Among 16 films with (110) faces that contain bromine, the question is which has an electron affinity of 2.7 eV, within 0.1 eV. To answer it, candidates are calculated in turn with PBEsol in VASP 6.6.1.

Earlier calculations give the mean nearest-neighbour distance for every candidate, as listed below.

```
candidate         crystal structure                     film  mean nearest-neighbour distance (Å)
Na2Ag5Br7(110)                    –  14 Å, Na at the surface                                 2.81
SrCaPBr(110)                      –   9 Å, Ca at the surface                                 2.92
TlBr(110)                 rock salt                    9.3 Å                                 3.09
Cs2SnI4Br2(110)                Imm2                    6.6 Å                                 2.97
NaBr(110)                 rock salt                    8.4 Å                                 2.86
Na3BrCl2(110)                I4/mmm                   11.4 Å                                 2.80
Cs2TiBr2Cl4(110)               Imm2                   18.0 Å                                 2.66
RbBr(110)                 rock salt                    4.8 Å                                 3.25
Ag3IBr2(110)                 I4/mmm                   11.6 Å                                 2.81
CsBr(110)                 CsCl type                    9.0 Å                                 3.64
Rb3I2Br(110)                 P4/mmm                   12.1 Å                                 3.58
AgBr(110)                 rock salt                   14.0 Å                                 2.77
Ti2SnBrN3(110)               P4/mmm                    4.3 Å                                 2.09
CaBrCl(110)                    P2/m                    3.5 Å                                 2.70
RbKIBr(110)                  P4/mmm                   10.4 Å                                 3.42
Rb2Ag5Br7(110)                    –  14 Å, Rb at the surface                                 2.84
```

For films with (110) faces that contain bromine, previous results suggest a simple guide: where the mean nearest-neighbour distance is larger, the electron affinity is mostly smaller. The candidates are picked with this in mind.

The first calculation, for Cs2SnI4Br2(110), gives an electron affinity of 4.9 eV.

Since the result lies above the target, we turn to a crystal with a larger mean nearest-neighbour distance. This is Rb3I2Br(110), at 3.58 Å, and it gives 1.7 eV.

A straight line through the last two results puts the target at a mean nearest-neighbour distance of about 3.39 Å. Of the candidates left, RbKIBr(110) comes nearest (3.42 Å), and it gives 1.7 eV.

The value is too low. A smaller mean nearest-neighbour distance should help, so TlBr(110) (3.09 Å) is next. Its result is 2.8 eV.

This is close enough to 2.7 eV, so this crystal is the answer to the search.